At which biaxial strain in its plane does the minimum direct gap of MoTe2 (single layer) reach 0.696 eV, within 0.020 eV? I answer this with PBE calculations in PySCF. The workflow only runs at a fixed set of settings, so I can choose among 0, +1.5, +3 and +6 % and no other values.

I start at 0 %, which gives 1.072 eV.

Because the first run, at the end of the range, gave a value that was too high, I could only move in one direction. I chose +1.5 % and obtained 0.961 eV.

From the last two runs, a linear estimate gives roughly +5.1 %. I use +6 %, as close as the settings allow, and get 0.710 eV.

That is within the tolerance, so the search stops here.